**Targeting a given minimum direct gap within crystals that contain caesium**

The question is which of 11 crystals that contain caesium has a minimum direct gap of 6.0 eV, within 0.2 eV. The minimum direct gap is calculated with r2SCAN in GPAW 26.7.0, one candidate at a time. The crystal structures had been relaxed beforehand with PBE. Known values of mean atomic mass for the candidates are as follows.

```
candidate,structure,mean atomic mass (u)
CsKAu2,P4/mmm,141.49
Cs2PtI3Cl3,R3m,105.33
Cs2SnPbCl6,P4/mmm,80.44
Cs4VInP4,I222,82.13
Cs2LaAgCl6,Fm-3m,72.53
CsI,rock salt,129.91
CsScTeSe,Pmm2,96.11
Cs2CdHgF6,Fm-3m,69.28
CsNaF2,R-3m,48.47
CsMgCl3,P6_3/mmc,52.71
CsRbAu2,P4/mmm,153.08
```

For crystals that contain caesium, earlier results link a higher mean atomic mass with a smaller minimum direct gap in most cases, which indicates where to look next.

CsScTeSe comes first and gives 2.0 eV. With the result below the target, the search moves to a lower mean atomic mass and takes CsNaF2 (48.47 u), which gives 6.3 eV. From a linear estimate, the target should correspond to a mean atomic mass of about 51.79 u. Next is CsMgCl3, whose mean atomic mass of 52.71 u is nearest to that, giving 5.9 eV. With this result the crystal sought is found, and no further candidates are examined.